The volume per atom of WSeS (P-3m1) depends on the biaxial strain in the (0001) plane. The setting at which it reaches 18.2 Å³, within 0.1 Å³, is located here by calculations with GFN1-xTB in tblite. It should be understood that results can be obtained solely at -2, -1, 0, +1 and +2 %.

A first calculation at 0 % yields 17.9 Å³. The next run uses +2 % and gives 18.5 Å³. This setting was chosen because the value so far was too low, and stretching a crystal usually gives it more volume.

A straight line through the last two runs reaches the target at about +1.0 %. The nearest available setting is +1 %, which gives 18.2 Å³. At +1 % the result, 18.2 Å³, is within the required tolerance. The search is complete after three runs.